To find a crystal among 17 crystals with the cubic perovskite structure with a minimum direct gap of 0.9 eV (within 0.2 eV), candidates were calculated one after another at the vdW-DF-cx level using SIESTA.

From earlier calculations, the mean nearest-neighbour distance is available for all candidates. These values are listed below.

```
candidate	mean nearest-neighbour distance (Å)
CsSnCl3	3.02
BaZrO3	2.27
SrTiO3	2.12
CsSnBr3	3.16
KMgH3	2.19
HfPbO3	2.24
SrSnO3	2.21
CsSnI3	3.37
CsPbBr3	3.21
KMgCl3	2.71
BaLiH3	2.16
KPbCl3	3.02
CsNbO3	2.23
KCdCl3	2.79
SrZrO3	2.24
LaGaO3	2.11
SrHfO3	2.23
```

In earlier results for crystals with the cubic perovskite structure, crystals with a larger mean nearest-neighbour distance mostly had a smaller minimum direct gap, which guides the selection here.

The first candidate is SrZrO3, with a calculated minimum direct gap of 3.6 eV.

As the result is too high, CsSnBr3 was taken next because of its larger mean nearest-neighbour distance, 3.16 Å, and it gives 0.5 eV.

With the result below the target, we turned to CsSnCl3, whose mean nearest-neighbour distance of 3.02 Å is smaller, and found 0.9 eV.

As this value agrees with 0.9 eV within the tolerance, this is the crystal sought, and the search ends here.